Goal: find the strain along [001] under uniaxial stress that brings the density of TaNbO5 (Pm) to 5.941 g/cm³, give or take 0.004 g/cm³. Method: PBE, code: VASP 6.6.1. The setup allows runs at -3, -1.5, 0, +1.5 and +3 % and at nothing in between.

A first calculation at 0 % yields 5.952 g/cm³. The current result is too high. It helps to recall that stretching a crystal usually lowers its density. Following that, we moved to +3 %, with a result of 5.931 g/cm³.

From the last two runs, a straight line predicts the target at roughly +1.6 %. The nearest setting on offer is +1.5 %. It yields 5.941 g/cm³. This is close enough to the target of 5.941 g/cm³, and the search stops after three runs.